We seek, among 13 crystals that contain lead, a crystal with a minimum direct gap of 3.284 eV. A deviation of 0.200 eV is accepted. Each candidate is calculated separately with HSE06@PBE, using GPAW. The crystal structures had been relaxed beforehand with rev-vdW-DF2.

Each candidate is listed with its mean atomic mass, which is known beforehand.

| candidate | mean atomic mass (u) |
|---|---|
| CdPbSe2 (P3m1) | 119 |
| GePbO2 (Pc) | 78 |
| PbIBr (R3m) | 138 |
| Pb8TeSe5S2 (Pm) | 140 |
| Pb2TeSe (C2/m) | 155 |
| SnPbSe2 (R3m) | 121 |
| MgPbF4 (Pmn2_1) | 51 |
| BaPb2C2O6F2 (R-3m) | 55 |
| SnPbBr4 (C2/m) | 108 |
| SnPbO2 (P4mm) | 89 |
| TaPb2BiO6 (Pmm2) | 90 |
| SnPbO2 (P4/nmm) | 89 |
| ZnPbS2 (P-6m2) | 84 |

Earlier results suggest a rule that holds for crystals that contain lead. Where the mean atomic mass is higher, the minimum direct gap is mostly smaller. We follow this rule in choosing candidates. The search starts with MgPbF4, which gives 5.984 eV. This is too high. The next candidate should have a higher mean atomic mass. We take SnPbBr4, with a mean atomic mass of 108 u. It gives 2.938 eV. A straight line through the last two results puts the target at a mean atomic mass of about 102 u. Of the remaining candidates, TaPb2BiO6 comes nearest, at 90 u. It gives 2.601 eV. The result for TaPb2BiO6 moved away from the target, against the rule of thumb. The mean atomic mass is not all that counts. The search continues. Since the value falls short of the target, the next candidate should have a lower mean atomic mass. I chose GePbO2 (78 u) and obtained 3.174 eV. This crystal meets the requirement, and the search ends.